# Biaxial strain in its plane required for a chosen ionisation energy in NaNbCl6 (single layer)

The aim is to find the biaxial strain in its plane at which NaNbCl6 (single layer) has an ionisation energy of 7.633 eV to within 0.006 eV, using PBE in CP2K. Relaxation of the structures had been done with PBEsol ahead of these runs. The settings open to us are limited to -3, -1.5, 0, +1.5 and +3 %.

Starting at 0 %, we obtain 7.716 eV. The value lies above the target, so a second point at -1.5 % was calculated to fix the direction. It gives 7.681 eV. The last two points, joined by a straight line, meet the target at about -3.6 %. We used -3 %, the nearest setting, which gives 7.636 eV. That is within the tolerance of the target, so the search stops here.